This search fixes the share of Te replaced by S for which AlTe (rock salt) reaches a density of 4.1 g/cm³, give or take 0.1 g/cm³. Calculations: PET-OMat-S, UPET 0.3.1. The only settings we can calculate are 0, 25, 50, 75 and 100 %.

The run at 0 % gives 5.1 g/cm³. The value from the first run, at an end of the range, is too high. The search therefore continues on the remaining side with 25 %, and the result is 4.6 g/cm³. A straight line through the last two runs reaches the target at about 50 %. The nearest available setting is 50 %, and it gives 4.1 g/cm³. This is within the tolerance, so the search stops here.